Using PBEsol in the unnamed plane-wave code, we look for the biaxial strain in the (0001) plane that brings the density of Al3Pt2 (P-3m1) to 10.217 g/cm³, within 0.040 g/cm³. The runs can only be made at the following settings: -3, -1.5, 0, +1.5 and +3 %.

The first run, at 0 %, gives 9.856 g/cm³. At this point the value is too low. It is known that stretching a crystal usually lowers its density, so the search moves to -1.5 %. The result there is 10.034 g/cm³. The last two runs define a straight line, which crosses the target at about -3.0 %. At -3 %, the nearest available setting, the result is 10.214 g/cm³. This meets the tolerance, and the search finishes.

The table below lists all the runs described above, in the order in which they were carried out.

| strain (%) | density (g/cm³) |
|---|---|
| 0 | 9.856 |
| -1.5 | 10.034 |
| -3 | 10.214 |